Among 9 crystals of space group R-3m that contain phosphorus, we look for a band gap of 3.56 eV with a tolerance of 0.09 eV. The band gap of each candidate is calculated with GLLB-SC in GPAW, one at a time. All structures had first been relaxed with PBE. The properties were then calculated with another method. Below, the candidates are listed together with their mean atomic mass, which is known beforehand.

| candidate | mean atomic mass (u) |
|---|---|
| K4ZnP2 | 41 |
| K4BeP2 | 32 |
| NaLiP2F12 | 20 |
| Ca2PF | 33 |
| K4CdP2 | 47 |
| B6P | 14 |
| InP | 73 |
| Ca2PI | 60 |
| GaP | 50 |

Earlier results for crystals of space group R-3m that contain phosphorus show that those with a higher mean atomic mass mostly have a smaller band gap. This rule guides the choice of the next candidate.

The first calculation is for K4CdP2 and gives 2.82 eV.

Too low. Following the rule of thumb, we pick K4ZnP2, with a lower mean atomic mass of 41 u. The result is 3.12 eV.

Linear estimate: a mean atomic mass of about 32 u. Nearest candidate left: K4BeP2, with 32 u. Result: 3.50 eV.

This crystal meets the target of 3.56 eV within the tolerance. The search ends here, after three runs.